**Pressure as a means of setting the volume per atom of MoP (P-6m2)**

This section determines the pressure at which MoP (P-6m2) attains a volume per atom of 14.18 Å³, within 0.02 Å³, using PBEsol calculations carried out in the unnamed code. Calculations are available at -1, 0, 18 and 45 GPa and at no other settings.

A first calculation is made at 0 GPa and returns 14.13 Å³. With the current result too low, the next step follows from the fact that pressure lowers the volume per atom. That step is −1 GPa, and its value is 14.19 Å³. This lies within the tolerance of the target, and the search ends after two runs.